The target was a minimum direct gap of 0.688 eV, within 0.100 eV, among 14 crystals of space group P-4m2. Calculations used LDA in Quantum ESPRESSO, one candidate at a time. For reference, the candidates' formation energies from earlier calculations were as follows.

```
candidate  formation energy (eV/atom)
TaInO4                         -2.615
TaAlO4                         -3.124
CdZnS2                         -0.769
NbAlO4                         -3.051
ZrSiO4                         -2.992
ZrGeO4                         -2.684
Ga3InP4                        -0.343
YTaO4                          -3.471
GaBP2                          -0.214
ZnCdSe2                        -0.581
B2PN                           -0.486
CdPbSe2                        -0.336
ZnCd2HgS4                      -0.603
ZrTiO4                         -3.534
```

Among crystals of space group P-4m2, a higher formation energy had mostly gone with a smaller minimum direct gap in earlier results. The search used this as a guide, within crystals of space group P-4m2 only.

Candidate 1, YTaO4, gave a minimum direct gap of 2.812 eV. Above target, so the search moved to a higher formation energy: ZnCdSe2 (-0.581 eV/atom) gave 0.666 eV. It matched 0.688 eV within the tolerance, which identified it as the crystal looked for. The search took two runs.